The question is which of 10 crystals that contain zinc has a band gap of 1.61 eV, within 0.20 eV. I calculate the band gap with PBE in CP2K, one candidate at a time. These values use structures that I first relax with PBEsol.

Here is the known mean atomic mass of every candidate.

```
candidate    structure  mean atomic mass (u)
Rb2MgZnH6        Fm-3m                  26.7
ZrZnO3             R3c                  40.9
Zn2GaAgO4         P2/m                  46.5
MgZnSe2           P3m1                  61.9
ZnO        zinc blende                  40.7
MnZn3           P4/mmm                  62.8
LiZnPO4            I-4                  23.9
MgZnO2          P4/mmm                  30.4
HfZn2      cubic Laves                 103.1
CaZn2           P6/mmm                  56.9
```

I let earlier results for crystals that contain zinc guide the choice. In those, the band gap is mostly smaller where the mean atomic mass is higher.

The first candidate is Zn2GaAgO4, with a band gap of 0.68 eV.

The result falls short, so a crystal with a lower mean atomic mass comes next. For MgZnO2 (30.4 u) I get 1.58 eV.

This meets the target 1.61 eV within the tolerance, and the search ends with this crystal.